Band gap as a criterion for choosing among crystals of space group R3m

The question considered here is which of 8 crystals of space group R3m has a band gap of 4.18 eV, within 0.10 eV. The band gap is calculated for one candidate at a time with HSE06@PBE in GPAW. Before these calculations, the structures were relaxed with a different method, r2SCAN. The mean atomic mass is already known for each candidate and is listed below:

| candidate | mean atomic mass (u) |
|---|---|
| CsBrO3 | 52.16 |
| CdPbSeS | 107.66 |
| GaAlSb2 | 85.06 |
| GaAlP2 | 39.66 |
| GaAlAs2 | 61.64 |
| AlGa4As5 | 68.05 |
| NaNbO3 | 32.78 |
| AgNO3 | 33.97 |

Earlier results for crystals of space group R3m show that those with a higher mean atomic mass mostly have a smaller band gap. This guides the choice of candidates.

The first candidate is GaAlSb2, for which the band gap comes out as 0.84 eV. Being too low, this result points to a crystal with a lower mean atomic mass. The choice falls on NaNbO3 (32.78 u), which yields 4.22 eV. This crystal therefore meets the requirement, and the search ends.